# Screening of crystals that contain iodine for a target Debye temperature

The task is to find which of 12 crystals that contain iodine has a Debye temperature of 93 K, within 6 K. Single-candidate runs with PET-OMAD-S in UPET 0.3.1 are used. The candidates and their volume per atom, taken from earlier calculations:

| candidate | structure | volume per atom (Å³) |
|---|---|---|
| K2IBr | P4/mmm | 39.34 |
| MgZr2IN3 | P4/mmm | 15.11 |
| CsI | rock salt | 55.55 |
| Li4HI3 | Pm-3m | 23.32 |
| La3GeI5 | P-1 | 38.82 |
| KI | rock salt | 42.99 |
| Ca6As2PI3 | C2/m | 29.37 |
| CuI | wurtzite | 26.42 |
| Zn6P3I2Br | P31m | 24.55 |
| Na4ICl3 | Pm-3m | 25.29 |
| Cu3AgI4 | P-43m | 28.13 |
| CsRbI2 | P4/mmm | 52.35 |

Among crystals that contain iodine, a larger volume per atom mostly goes with a lower Debye temperature, according to earlier results. The choice of the next candidate follows this trend.

Zn6P3I2Br is taken first. Result: 192 K. Since the result exceeds the target, the search turns to La3GeI5, whose volume per atom is larger, at 38.82 Å³. Its result is 97 K. With a deviation from 93 K inside the tolerance, this crystal is the one sought.